The task is to bring the Poisson's ratio of LiZnP (half-Heusler) to 0.230, within 0.003, by changing the pressure. Each run is a PBEsol calculation in VASP 6.6.1. We can only run the calculation at 0, 3, 6 and 12 GPa. No other settings are available.

We begin with 12 GPa and obtain 0.257.

The first run already sat at an end of the range and came out too high. So the search can only move in one direction. We try 6 GPa next. It gives 0.228.

This meets the target. The search is over after two runs.